**Finding the pressure that gives VW3Se2S6 (P3m1) a chosen lattice parameter a**

The aim is to find the pressure at which VW3Se2S6 (P3m1) has a lattice parameter a of 3.165 Å, to within 0.002 Å. Each trial setting is calculated with r2SCAN+D3(BJ) using the unnamed code. Runs are available at 0, 1, 2 and 4 GPa and at no other settings.

At 1 GPa, the starting point, the calculation yields 3.191 Å.

The value obtained so far is too high. Since pressure usually shortens the lattice parameters, the next run uses 4 GPa, which gives 3.165 Å. The result is close enough to the target of 3.165 Å, and no further runs are needed.